### Determination of the biaxial strain in its plane at which HfIN (single layer) attains a specified electron affinity

A value of the biaxial strain in its plane is sought for which HfIN (single layer) has an electron affinity of 4.16 eV, within 0.01 eV. The electron affinity is calculated with PBEsol using VASP 6.6.1. No settings other than -2, -1, 0, +1 and +2 % are available for runs.

The first run, at +2 %, gives 4.18 eV. At the outermost setting used in the first run, the value came out too high, which leaves only the settings on one side. Of these, +1 % is taken next and gives 4.13 eV. Between the neighbouring settings +1 % and +2 % no further setting is available, and the target of 4.16 eV falls between their results. Neither result is within the tolerance. The best approximation is 4.18 eV, obtained at +2 %. By interpolation along a straight line, the target would be reached at about +1.6 %.